**Finding the strain along [100] under uniaxial stress at which NiPtRu2 (P4/mmm) reaches a chosen density**

This part asks at which strain along [100] under uniaxial stress the density of NiPtRu2 (P4/mmm) comes to 14.50 g/cm³, with a tolerance of 0.01 g/cm³. To answer this, calculations were run with PBEsol in VASP. It should be kept in mind that runs are possible only at -2.4, -1.2, 0, +1.2 and +2.4 %.

A first run is made at -2.4 %, and it gives 14.55 g/cm³. Because stretching a crystal usually lowers its density, and the value at this point is too high, it makes sense to move to -1.2 %. This run gave 14.50 g/cm³. Since this lies within the tolerance, no further runs are needed.